Screening of crystals of space group I-4 for a given band gap

The aim was to find which of 11 crystals of space group I-4 has a band gap of 3.4 eV, within 0.1 eV. Candidates were calculated one after another using HSE06 in the unnamed code. The volume per atom of each candidate is known from earlier calculations and is listed below.

| candidate | volume per atom (Å³) |
|---|---|
| CuAgHgSiTe4 | 29.9 |
| Lu4GeSnTe2 | 38.1 |
| MgCdPb2P4 | 26.6 |
| LiAgB2S4 | 15.4 |
| LiAgB2O4 | 8.5 |
| AlCu2BSe4 | 19.4 |
| LiAgB2Te4 | 23.6 |
| Cu2ZnSnSe4 | 23.5 |
| CaMgGaAgSe4 | 27.9 |
| LiAgB2Se4 | 18.4 |
| LaYV2O8 | 12.6 |

Among crystals of space group I-4, a larger volume per atom mostly goes with a smaller band gap, according to earlier results. We use this to guide the search.

1. The first candidate was LaYV2O8, with a band gap of 4.5 eV.
2. To lower the result, the next candidate needed a larger volume per atom. LiAgB2Se4, with 18.4 Å³, gave 2.8 eV.
3. Drawing a straight line through the last two results gives a volume per atom of about 16.4 Å³ for the target. We chose LiAgB2S4, at 15.4 Å³, and obtained 3.0 eV.

The search ended without a match. Given the results so far and the rule that guided the search, the wanted crystal should have a volume per atom between 12.6 Å³ and 15.4 Å³. None of the untried candidates falls within this interval. The closest result was that of LiAgB2S4, at 3.0 eV.